At which pressure does the Debye temperature of ScSb (rock salt) come to 303.75 K, within 0.70 K? Calculations with PBEsol in VASP answer this. Runs can only be set up at the following settings: 0, 1.5, 3 and 4.5 GPa.

We start at 0 GPa and obtain 293.96 K. Since the starting setting was an extreme one and its result came out too low, the search can only move in one direction. Trying 3 GPa gives 301.68 K.

Taking a straight line through the last two points, the target falls at about 3.8 GPa. Running at the nearest setting, 4.5 GPa, gives 304.97 K. Since 303.75 K lies between the results for the adjacent settings 3 GPa and 4.5 GPa, and neither is within the tolerance, no available setting fits. The best we can report is 4.5 GPa, giving 304.97 K. Linear interpolation between the two suggests about 3.9 GPa.

To summarise, the next table shows all of these runs in the order they were performed.

<table>
<tr><th>pressure (GPa)</th><th>elastic Debye temperature (K)</th></tr>
<tr><td>0</td><td>293.96</td></tr>
<tr><td>3</td><td>301.68</td></tr>
<tr><td>4.5</td><td>304.97</td></tr>
</table>